### Adjusting the biaxial strain in the (110) plane to set the mean nearest-neighbour distance of WO3 (ReO3 type)

To determine at which biaxial strain in the (110) plane the mean nearest-neighbour distance of WO3 (ReO3 type) comes to 1.899 Å (within 0.002 Å), we performed a series of PBE calculations with CP2K 2026.2. Runs can be carried out only at -1, 0, +1 and +2 %, with no intermediate settings.

At 0 %, the initial run returns 1.904 Å.
So far the value is too high. It is known that stretching a crystal usually moves its atoms apart, and the search therefore continues with -1 %, for which we obtain 1.893 Å.
Between the neighbouring settings -1 % and 0 %, the result passes through the target of 1.899 Å, yet neither of them lies within the tolerance. The setting 0 % comes closest, giving 1.904 Å, and a straight line between the two results reaches the target at about -0.5 %.